The aim here is to find the pressure at which Mg2Zn3O5 (R3m) has a mean nearest-neighbour distance of 1.989 Å to within 0.002 Å. We address this with SevenNet-0 in SevenNet 0.13.0. Runs are available at 0, 2, 4, 6 and 8 GPa and at no other settings.

Beginning at 0 GPa, we find 1.998 Å. The value so far is too high. Since pressure usually brings the atoms closer together, the next run moved to 2 GPa, which gave 1.988 Å.

This meets the target of 1.989 Å within the tolerance, which concludes the search. If we interpolate between the calculated points, a value of exactly 1.989 Å corresponds to about 1.80 GPa.